Selecting a crystal from crystals of two elements by its band gap

Among 9 crystals of two elements, I look for one whose band gap is 2.2 eV within 0.2 eV. Each candidate gets its own PBE+SOC calculation in Elk 10.4.9. The geometries come from a prior relaxation carried out with r2SCAN. The mean atomic mass of all candidates is known beforehand. It is given in the following table.

| candidate | mean atomic mass (u) |
|---|---|
| SrS (rock salt) | 60 |
| KF (rock salt) | 29 |
| LiCl (rock salt) | 21 |
| SrO (rock salt) | 52 |
| PbS (rock salt) | 120 |
| RbI (rock salt) | 106 |
| BaO (rock salt) | 77 |
| CsBr (CsCl type) | 106 |
| CaS (rock salt) | 36 |

Earlier results for crystals of two elements show that those with a higher mean atomic mass mostly have a smaller value of band gap. I use this to choose the next candidate. The first candidate is SrS, with a band gap of 2.5 eV. Too high, so I move to a higher mean atomic mass and pick BaO (77 u). The result is 2.1 eV. That matches the target of 2.2 eV within the tolerance, and I stop after two runs.